# Finding the strain along [100] under uniaxial stress that gives MnCoSb4 (P2/m) a chosen uniaxial stress

Here the uniaxial stress of MnCoSb4 (P2/m) should come out at 1.21 GPa, within 0.20 GPa. The unknown is the strain along [100] under uniaxial stress. We search for it with PBEsol runs in VASP 6.6.1. We can only run the calculations at -2, -1, +1 and +2 %.

We start at −1 %. The result is −0.89 GPa. So far the value is too low. Since more stretching needs more tensile stress, the search moves to +1 %. The result is 1.14 GPa. That lies within the tolerance. The search is complete after two runs.